Target in-plane stress for ZnAl6Hg (P4/mmm): search over biaxial strain in the (110) plane

Goal: an in-plane stress of −1.050 GPa for ZnAl6Hg (P4/mmm), within 0.100 GPa, by varying the biaxial strain in the (110) plane. All runs use PET-OMat-S in UPET. The available settings are -2.4, -1.2, +1.2 and +2.4 %. Runs at other settings are not possible.

Run 1 at +1.2 %: 0.545 GPa. It is known that more stretching needs more tensile stress. As the value so far is too high, −2.4 % is chosen next and yields −1.106 GPa.

This is within the tolerance, so the search ends. Interpolation between the runs puts an exact −1.050 GPa at about −2.28 %.